### Search for a target formation energy among crystals of space group P2_1/c that contain oxygen

For 11 crystals of space group P2_1/c that contain oxygen, the question is which one reaches a formation energy of -3.6037 eV/atom within 0.0800 eV/atom. One candidate after another is calculated with PBEsol, using GPAW.

For each candidate, the mean nearest-neighbour distance is known from earlier calculations and is given here.

```
candidate,mean nearest-neighbour distance (Å)
TiWO4,1.970
TaIrO4,1.985
BiAsO4,1.820
PbTe2O5,1.935
ZrSnO4,2.066
Sn2Sb2O7,1.942
WTeO6,1.900
ScTaO4,1.991
TaNO,2.024
ZrO2,2.078
IrRuO4,1.973
```

Earlier results for crystals of space group P2_1/c that contain oxygen show that those with a larger mean nearest-neighbour distance mostly have a lower formation energy, and this guides the choice.

The search starts with ZrSnO4, whose formation energy is found to be -2.5871 eV/atom.

Too high a result leads to ZrO2, a candidate with a larger mean nearest-neighbour distance (2.078 Å). The calculation gives -3.5559 eV/atom.

In total two runs were needed to find the crystal that was looked for.